# Finding the strain along [001] under uniaxial stress that gives SiGeO4 (Cmmm) a desired mean nearest-neighbour distance

This section seeks the strain along [001] under uniaxial stress at which SiGeO4 (Cmmm) attains a mean nearest-neighbour distance of 1.826 Å, to within 0.001 Å, using PBE as implemented in VASP 6.6.1. Calculations are available only at -1.5, 0, +1.5 and +3 %, so the answer can be given only in terms of these settings.

Starting at 0 %, the first run returns 1.823 Å.

The present value is too low. Given that stretching a crystal usually moves its atoms apart, the appropriate step is towards +1.5 %, and the run at that setting returned 1.826 Å. The result is thus within the tolerance, which concludes the search after two runs.